Candidates from a set of 9 crystals of space group Imm2 that contain antimony are calculated in turn, with PET-MAD-S 1.6 in UPET, until one has a minimum optical phonon frequency within 1.00 cm⁻¹ of 47.07 cm⁻¹.

Earlier calculations give the bulk modulus for every candidate. The values are as follows.

\begin{tabular}{lr}
\hline
candidate & bulk modulus (GPa) \\
\hline
AlGa2SbAs2 & 60 \\
Al6InSb5As2 & 54 \\
Al5SbP4 & 72 \\
AlGa4Sb5 & 49 \\
GaIn2BiSb2 & 40 \\
Ga3In2Sb5 & 45 \\
Ga2InSbAs2 & 54 \\
Ga2InSb3 & 45 \\
Al2Ga3Sb3N2 & 75 \\
\hline
\end{tabular}

The choice is guided by earlier results for crystals of space group Imm2 that contain antimony. In these, a higher bulk modulus mostly accompanies a higher minimum optical phonon frequency.

For the first candidate, Ga2InSbAs2, the calculated minimum optical phonon frequency is 54.78 cm⁻¹.

Since the value is too high, the search moves to a lower bulk modulus. Ga3In2Sb5, with 45 GPa, gives 41.55 cm⁻¹.

By a linear estimate from the last two results, the target corresponds to a bulk modulus near 49 GPa. AlGa4Sb5, with 49 GPa, is the closest remaining candidate and gives 46.75 cm⁻¹.

The target was 47.07 cm⁻¹. This crystal meets it within the tolerance, so the search stops here.